**Tuning the strain normal to the plane of SnS (Pnma) by biaxial strain in the (010) plane**

The aim is to find the biaxial strain in the (010) plane at which the strain normal to the plane of SnS (Pnma) reaches 0.64 %, within 0.10 %. Calculations with r2SCAN in the unnamed code are used to answer this. Calculations are available only at -2.4, -1.2, +1.2 and +2.4 %, so the question can be answered only for these settings.

A first calculation is made at −2.4 % and gives 1.39 %.

Given that a crystal that is stretched in a plane usually gets thinner across it, and that the present value is too high, the setting +1.2 % follows. Its result is −0.63 %.

According to a linear estimate from the last two runs, the target lies at about −1.1 %. A run at the nearest available setting, −1.2 %, gives 0.67 %.

This lies within the tolerance, and the search ends.

Listed in the table that follows are all of the runs discussed above, from first to last.

```
strain (%)  normal strain (%)
−2.4                     1.39
1.2                     −0.63
−1.2                     0.67
```